# The search for a given maximum zone-centre phonon frequency without LO shift among crystals that contain gallium

The question considered here is which of 13 crystals that contain gallium reaches a maximum zone-centre phonon frequency without LO shift of 231.03 cm⁻¹ to within 20.00 cm⁻¹. Calculations in the unnamed plane-wave code with PBEsol address it, candidate by candidate.

Previous calculations have established the bulk modulus of each candidate. The table below presents these values.

\begin{tabular}{lrr}
\hline
candidate & structure & bulk modulus (GPa) \\
\hline
Ga2In4As3N3 & P3m1 & 82.2 \\
Ga2Cu2Te3S & C2 & 62.2 \\
GaSb & zinc blende & 50.5 \\
Sc6GaN7 & C2/m & 212.8 \\
AlGaIn4P6 & Cm & 72.5 \\
GaCuS2 & R-3m & 77.1 \\
YGaInN3 & P3m1 & 182.1 \\
Sc2GaN3 & P-3m1 & 216.9 \\
Ca2GaOsO6 & Fm-3m & 178.5 \\
AlGaInN3 & P6\_3mc & 168.6 \\
Al2GaIn2As5 & R3m & 63.8 \\
GaAlSb2 & I-42d & 52.9 \\
Sc2GaIn2N5 & R-3m & 200.3 \\
\hline
\end{tabular}

Earlier results for crystals that contain gallium show that those with a higher bulk modulus mostly also have a higher maximum zone-centre phonon frequency without LO shift. This tendency guides the choice of candidates here. The calculation for Ga2In4As3N3, taken first, gives 573.16 cm⁻¹. The result is above the target, which points to a crystal with a lower bulk modulus. For GaSb, with a bulk modulus of 50.5 GPa, the value obtained is 218.40 cm⁻¹. This crystal is therefore the one that was sought, and the search ends after two runs.